The task is to find the strain along [110] under uniaxial stress that gives NiAu3 (Cu3Au type) a volume per atom of 15.68 Å³. The result may differ from the target by 0.01 Å³. Each run uses PBEsol in GPAW. Calculations are available only at -1.5, 0, +1.5 and +3 %.

A first calculation at 0 % yields 15.64 Å³. The last value was too low. It is known that stretching a crystal usually gives it more volume. We therefore try +1.5 %. With this setting the result is 15.68 Å³. This is within the tolerance of the target. The search stops here.